The task is to pick, from 9 films with (100) faces, a crystal with a band gap of 1.50 eV within 0.06 eV. We calculate the band gap with PBE in VASP, one candidate at a time.

Earlier calculations provide the mean nearest-neighbour distance of each candidate, and we list these values here.

<table>
<tr><th>candidate</th><th>crystal structure</th><th>film</th><th>mean nearest-neighbour distance (Å)</th></tr>
<tr><td>Mg2Zn3O5(100)</td><td>C2/m</td><td>3.4 Å</td><td>1.998</td></tr>
<tr><td>Al3PN2(100)</td><td>Imm2</td><td>6.7 Å</td><td>1.923</td></tr>
<tr><td>TaReSi4(100)</td><td>C2/m</td><td>15.8 Å</td><td>2.548</td></tr>
<tr><td>Cu3I2Br(100)</td><td>Imm2</td><td>6.3 Å</td><td>2.461</td></tr>
<tr><td>Ga3BiAs2(100)</td><td>I-4m2</td><td>6.3 Å</td><td>2.536</td></tr>
<tr><td>Sc4InN5(100)</td><td>I4/m</td><td>7.2 Å</td><td>2.119</td></tr>
<tr><td>LiAuO(100)</td><td>I4/mmm</td><td>9.2 Å</td><td>1.985</td></tr>
<tr><td>GaInO3(100)</td><td>C2/m</td><td>19.4 Å</td><td>1.928</td></tr>
<tr><td>Pt2Si(100)</td><td>I4/mmm</td><td>7.9 Å</td><td>2.454</td></tr>
</table>

Earlier results for films with (100) faces show that those with a larger mean nearest-neighbour distance mostly have a smaller band gap. This guides the choice of the next candidate.

A first calculation for Mg2Zn3O5(100) yields a band gap of 0.74 eV.

This is too low, so we turn to a crystal with a smaller mean nearest-neighbour distance: Al3PN2(100), with 1.923 Å. It gives 2.11 eV.

A linear estimate from the last two results suggests a mean nearest-neighbour distance near 1.956 Å. The closest remaining candidate is GaInO3(100), at 1.928 Å, which yields 1.53 eV.

This is the crystal we wanted, and the search ended after three runs.